### A search among crystals that contain tin for a target shear modulus

The question considered here is which of 11 crystals that contain tin reaches a shear modulus of 89.2 GPa to within 1.0 GPa. Calculations in UPET with PET-OMAD-S address it, candidate by candidate.

The following table lists the mean nearest-neighbour distance of the candidates, taken from earlier calculations.

| candidate | structure | mean nearest-neighbour distance (Å) |
|---|---|---|
| Ge6SnPb5 | P-4m2 | 2.719 |
| LiBe2GeSn | P4/nmm | 2.514 |
| SiSnPb2 | P3m1 | 2.744 |
| Si13Sn | R3 | 2.363 |
| Si3GeSnC3 | Cm | 1.996 |
| Si4Ge6SnPb | Pm | 2.426 |
| Cu3AuSn4 | P-6m2 | 2.605 |
| Si5Ge4Sn3 | P3m1 | 2.457 |
| MgSnAs2 | I-42d | 2.616 |
| Mg2Sn2As3 | R3m | 2.717 |
| SnPb3 | Cu3Au type | 3.453 |

For crystals that contain tin, previous results suggest that the mean nearest-neighbour distance and the shear modulus tend to move in opposite directions: those with a larger mean nearest-neighbour distance mostly have a lower shear modulus. This serves as a guide in the present search.

The calculation for SnPb3, taken first, gives 9.1 GPa. Since the result falls short of the target, the next candidate is chosen with a smaller mean nearest-neighbour distance. This is Si13Sn, with a mean nearest-neighbour distance of 2.363 Å, and its calculation yields 45.6 GPa. This value is too low, so a crystal with a smaller mean nearest-neighbour distance is considered next: Si3GeSnC3, whose mean nearest-neighbour distance is 1.996 Å. It gives 89.9 GPa. The result matches the target of 89.2 GPa within the tolerance, so this crystal is identified as the one sought.